This search looks for the strain along [010] under uniaxial stress that brings the mean nearest-neighbour distance of PdPtSi2 (Pmn2_1) to 2.4493 Å within 0.0005 Å, using CP2K with PBE. Calculations are possible at -1, 0, +1 and +2 %, and at no other settings.

Running at +1 % first, we obtain 2.4527 Å.

Running −1 % next gives 2.4438 Å. This setting was chosen because the value was too high and stretching a crystal usually moves its atoms apart.

Drawing a straight line through the last two points puts the target near +0.2 %. We run at 0 %, the closest setting we can use, and get 2.4492 Å.

This meets the target within the tolerance. The search took three runs in total.